The task is to find which of 8 crystals of space group P-43m that contain sulfur has a Young's modulus of 46.7 GPa, within 2.0 GPa. The Young's modulus is calculated for one candidate at a time with PET-OMAD-S in UPET. Values of mean nearest-neighbour distance for each candidate, from earlier calculations, are listed below.

| candidate | mean nearest-neighbour distance (Å) |
|---|---|
| Zn4TeS3 | 2.378 |
| TaCu3S4 | 2.316 |
| Zn4SO3 | 2.033 |
| Hg4TeS3 | 2.593 |
| Be4TeS3 | 2.164 |
| Na3Li4AgS4 | 2.616 |
| Cd4TeS3 | 2.573 |
| Zn3CdS4 | 2.353 |

Earlier results show that Young's moduli of crystals of space group P-43m that contain sulfur mostly fall as their mean nearest-neighbour distances rise. The choice of candidates follows this.

For Be4TeS3, the first candidate, the calculated Young's modulus is 129.6 GPa. Above target. Next is Na3Li4AgS4, with a larger mean nearest-neighbour distance (2.616 Å). Result: 27.2 GPa. A linear estimate from the last two results gives a mean nearest-neighbour distance of roughly 2.530 Å. The closest remaining candidate is Cd4TeS3 (2.573 Å), with a result of 43.2 GPa. Below target. Next is Zn4TeS3, with a smaller mean nearest-neighbour distance (2.378 Å). Result: 76.1 GPa. The four runs completed do not yield the wanted crystal. Taken together with the search rule, they bound its mean nearest-neighbour distance between 2.378 Å and 2.573 Å. None of the candidates not yet computed has a mean nearest-neighbour distance in that interval, so the search stops here. The closest result was Cd4TeS3's, at 43.2 GPa.